The question here is at which biaxial strain in the (0001) plane the in-plane stress of SnC (P6_3mc) reaches 1.410 GPa, within 0.300 GPa. Calculations with CHGNet 0.3.0+D3(BJ) in the chgnet package are used to answer it. Only the settings -1.6, -0.8, +0.8 and +1.6 % were available for the runs.

With +1.6 % as the first setting, the result is 3.069 GPa.

It is known that more stretching needs more tensile stress. With the present value too high, the next run therefore uses +0.8 %, which yields 1.425 GPa.

With this value inside the tolerance, the search is complete after two runs.